### Biaxial strain in the (0001) plane and the mean nearest-neighbour distance of MoN (P6_3mc): locating a target value

We want the mean nearest-neighbour distance of MoN (P6_3mc) to be 2.130 Å, within 0.001 Å. The question is which biaxial strain in the (0001) plane gives this. Calculations with PBEsol in Quantum ESPRESSO answer it. Calculations are available only at -0.8, 0, +0.8 and +1.6 %.

At 0 %, the first calculation gives 2.132 Å. We have a value that is too high. It is known that stretching a crystal usually moves its atoms apart. This points to −0.8 % as the next setting. That run gives 2.129 Å. The result lies within the tolerance. We are done after two runs.